The aim is to find the share of Mg replaced by Zn at which the band gap of Mg4SiSnO8 (F-43m) reaches 3.01 eV, within 0.10 eV. Calculations with r2SCAN+D3(BJ)-ATM in the unnamed plane-wave code answer this. The set of possible settings was limited to 0, 25, 50, 75 and 100 %.

The starting point is 75 %. It gives 2.33 eV. The target is higher than this. A second point at 25 % is taken to find the direction. It returns 3.05 eV. This value meets the target of 3.01 eV within the tolerance. The search is complete. By interpolation, the setting for exactly 3.01 eV is about 27.8 %.